For CaZn2SbN (Pmmm), which pressure brings the mean nearest-neighbour distance to 2.316 Å? We accept a result within 0.002 Å. Calculations are done with PBEsol, using VASP 6.6.1. Runs are possible only at 0, 1.5, 3 and 4.5 GPa.

First run: 0 GPa. Result: 2.329 Å. We try 3 GPa next, because the value is too high and pressure usually brings the atoms closer together. The run gives 2.304 Å. Draw a straight line through the last two points. It hits the target near 1.6 GPa. The next run is at 1.5 GPa and gives 2.316 Å. The result lies within the tolerance, so the search is over.